For HfTeSe (P3m1), the strain along [1-100] under uniaxial stress is varied until the density of states near the Fermi level is within 0.004 states/eV per atom of 0.098 states/eV per atom. The runs use r2SCAN+rVV10 in VASP. All structures had previously been relaxed with PBE+D3(BJ). The available settings are limited to -3, -1.5, 0, +1.5 and +3 %.

A first run at -3 % yields 0.185 states/eV per atom.

The first run used the setting at one end of the range. Its value was too high. Only settings on one side are left, so 0 % is next. It gives 0.144 states/eV per atom.

The linear estimate from the last two runs is about +3.4 %. The closest setting that can be run is +3 %, and it gives 0.099 states/eV per atom.

This is within the tolerance, and the search ends here.